Which of these 11 crystals that contain chromium has a net spin moment per atom of 0.30 μB, within 0.01 μB? I calculated the net spin moment per atom one candidate at a time with LAK in VASP 6.6.1. From earlier calculations, the volume per atom of each candidate is already known:

```
candidate,structure,volume per atom (Å³)
TiCrCN,Cm,9.71
Cs2NaCrF6,Fm-3m,16.32
Cr2HgS4,spinel,20.42
Ta2CrN3,P-62m,11.14
Rb2CrF6,Fm-3m,16.37
K2CrF6,Fm-3m,14.35
HfNbCr2N2,P4mm,11.86
CrN,I4/mmm,9.31
HfTi4CrN6,P3m1,10.06
TiCrSiC3,P3m1,11.91
CrSO6,P4/mmm,10.94
```

Earlier results for crystals that contain chromium show that those with a larger volume per atom mostly have a larger net spin moment per atom as well. That guides which candidate to try.

I started with Ta2CrN3, which gives a net spin moment per atom of 0.28 μB. The result is below the target, so the next candidate should have a larger volume per atom. HfNbCr2N2 has 11.86 Å³ and comes out at 0.00 μB. With HfNbCr2N2, the result moved off target despite its volume per atom. The search goes on. Since the result is below target, Cs2NaCrF6 is chosen for its larger volume per atom of 16.32 Å³. It gives 0.30 μB. This crystal fits the target of 0.30 μB. The search ends here.